Finding the shear strain between [1-100] and [11-20] that gives WSeS (P-3m1) the wanted mean nearest-neighbour distance

The goal is to find the shear strain between [1-100] and [11-20] at which the mean nearest-neighbour distance for WSeS (P-3m1) comes to 2.4436 Å, within 0.0007 Å. I ran GFN1-xTB calculations in tblite at several settings. Only 0, +1.5, +3 and +4.5 % are available as settings for the runs, so intermediate values can't be checked directly.

I started at 0 % and got 2.4531 Å.

That first value was too high, and because it came from the setting at the edge of the range, there's just one direction left to try. +1.5 % came next and gave 2.4482 Å.

From the last two runs, a linear estimate gives about +2.9 %. The next run is at +3 %, the closest setting available, and it gives 2.4433 Å.

That sits within the tolerance of the target, so no further runs are needed. Total: three runs.